Using PBE in VASP 6.6.1, we look for the biaxial strain in the (001) plane that brings the density of HfTiV2O8 (P2) to 5.21 g/cm³, within 0.01 g/cm³. Runs are available at -1.6, -0.8, 0, +0.8 and +1.6 % and at no other setting, so the answer must be one of these.

We start with 0 % and obtain 5.27 g/cm³.

So far the result is too high. We know that stretching a crystal usually lowers its density. This points us to +1.6 %, and the run there gives 5.21 g/cm³.

That value lies close enough to the target, 5.21 g/cm³, and we stop after two runs.